Among 9 films with (100) faces, we seek a crystal whose work function equals 6.0 eV to within 0.1 eV. Candidates are calculated one after the other with PBE, using SIESTA. The mean nearest-neighbour distance of each candidate is known from earlier calculations and is listed in the following table.

| candidate | crystal structure | film | mean nearest-neighbour distance (Å) |
|---|---|---|---|
| Ni2AgSn(100) | – | 7 Å, Ni at the surface | 2.693 |
| BaY2Si3(100) | – | 8 Å, Y at the surface | 2.794 |
| IrO2(100) | – | 11 Å, O at the surface | 1.971 |
| Ba6Pd5Pb4O15(100) | – | 10 Å, Pb at the surface | 2.213 |
| CoNiSi4(100) | C2/m | 12.3 Å | 2.313 |
| HfNi2Si2(100) | I4/mmm | 5.6 Å | 2.355 |
| Ca3Au(100) | Pnma | 7.8 Å | 3.154 |
| HfTiN(100) | Cmmm | 13.9 Å | 2.134 |
| Rb2PtS2(100) | Immm | 3.7 Å | 2.637 |

Among films with (100) faces, a larger mean nearest-neighbour distance has mostly gone with a smaller work function in earlier results, and the choice is made accordingly. The first calculation, for Rb2PtS2(100), yields a work function of 2.7 eV. The value lies below the target. Choosing a smaller mean nearest-neighbour distance, the next candidate is IrO2(100) at 1.971 Å, giving 6.1 eV. The crystal thus meets the target of 6.0 eV, and no further candidate is examined.